Search for a wanted minimum direct gap among crystals of three elements

Among 12 crystals of three elements, the task is to find one with a minimum direct gap of 3.536 eV, within 0.100 eV. The minimum direct gap is calculated with PBEsol in VASP, one candidate at a time.

From earlier calculations, the mean nearest-neighbour distance is already known for each candidate. The values are as follows.

```
candidate  structure  mean nearest-neighbour distance (Å)
Sr2AuP       Heusler                                 3.21
NaClO3         P2_13                                 1.68
CsCuCl3       C222_1                                 2.49
LaAlS3          R-3c                                 2.47
MgZn3O4           Cm                                 1.97
LuAlO3         P-3m1                                 2.06
KBrF4         I4/mcm                                 2.05
AgGaS2         P-4m2                                 2.35
ScGaN2         Fd-3m                                 2.16
Ti3GeO8          R3m                                 1.78
Hf2SeN2        P-3m1                                 2.26
Ag2PtF6        P-3m1                                 2.08
```

In earlier results for crystals of three elements, the mean nearest-neighbour distance and the minimum direct gap mostly move in opposite directions, so that a larger mean nearest-neighbour distance tends to mean a smaller minimum direct gap. The candidates are picked with this in mind. A first calculation for AgGaS2 gives a minimum direct gap of 0.586 eV. The result is below the target. We therefore move to a crystal with a smaller mean nearest-neighbour distance, namely NaClO3 (1.68 Å), which gives 5.625 eV. A straight line through the last two results puts the target at a mean nearest-neighbour distance of about 1.96 Å. Of the candidates left, MgZn3O4 comes nearest, at 1.97 Å, and it gives 1.233 eV. A linear estimate from the last two results places the target near a mean nearest-neighbour distance of 1.82 Å. The closest remaining candidate is Ti3GeO8 (1.78 Å), which gives 3.514 eV. The result lies within the tolerance, which makes this the crystal the search set out to find.